### Formation energy across crystals of space group P2/m that contain germanium and the search for a target value

Among 9 crystals of space group P2/m that contain germanium, I looked for one with a formation energy of −0.4559 eV/atom to within 0.1000 eV/atom. The calculations were done with MACE-MPA-0 in MACE, one candidate at a time. For reference, these are the volumes per atom of the candidates, known from earlier calculations:

| candidate | volume per atom (Å³) |
|---|---|
| HfGe3O8 | 10.43 |
| Hf3GeO8 | 11.99 |
| Ti3GeO8 | 10.44 |
| Ti5Si3Ge2 | 14.82 |
| BaZrAl4Si2Ge2 | 21.44 |
| Zr3GeO8 | 12.43 |
| HfGe2SnO8 | 11.16 |
| Cd4SiGeO8 | 11.67 |
| BaZrAl4Ge4 | 22.00 |

The choice was guided by earlier results for crystals of space group P2/m that contain germanium, where those with a larger volume per atom mostly had a higher formation energy.

I started with HfGe3O8, which gave −2.2201 eV/atom.

Since the result is below the target, I moved to a larger volume per atom and took Ti5Si3Ge2 (14.82 Å³), which gave −0.4825 eV/atom.

Since that is close enough to −0.4559 eV/atom, this crystal is the one the search was meant to find, and the search ends after two runs.